For Ti2WGe6 (C222), the lattice parameter b is to be brought to 8.4162 Å, within 0.0200 Å, by varying the share of Ge replaced by Si. Calculations with PBEsol in VASP supply the values. The accessible settings are limited to 0, 33.3, 50, 83.3 and 100 %.

Starting at 83.3 %, the calculation returns 8.1524 Å. The value is below the target, but the direction of change is not yet known. At 33.3 %, a second run gives 8.3208 Å.

A linear estimate from the last two results puts the target near 5 %. The closest setting available, 0 %, gives 8.4201 Å. The search ends here, after three runs. The result is within the tolerance.